The uniaxial stress of LaP (rock salt) depends on the strain along [001] under uniaxial stress. Target: −1.0 GPa, tolerance 0.2 GPa. Each run is a MACE-MPA-0 calculation in MACE. The run grid is fixed at -1.5, -0.75, +0.75 and +1.5 %. Points between these settings cannot be run.

The first run is at +1.5 %. It gives 2.0 GPa. The last result was too high. The next step follows because more stretching needs more tensile stress. It is −0.75 %, which gives −1.1 GPa. That meets the target of −1.0 GPa within the tolerance. No further runs are needed.